Target: a volume per atom of 13.95 Å³ ± 0.02 Å³ for Ba2ZrTiO6 (P4/mmm). The setting varied is strain along [001] under uniaxial stress, and each run is an r2SCAN calculation in VASP. The available settings are limited to -2, -1, 0, +1 and +2 %.

Starting at -1 %, the value obtained is 13.73 Å³.

The current value is too low, and stretching a crystal usually gives it more volume. The search therefore continued with 0 %, which produced 13.81 Å³.

A straight line through the last two runs reaches the target at about +1.7 %. The nearest available setting is +2 %, which gives 13.96 Å³.

As this is close enough to the target of 13.95 Å³, no further runs were needed.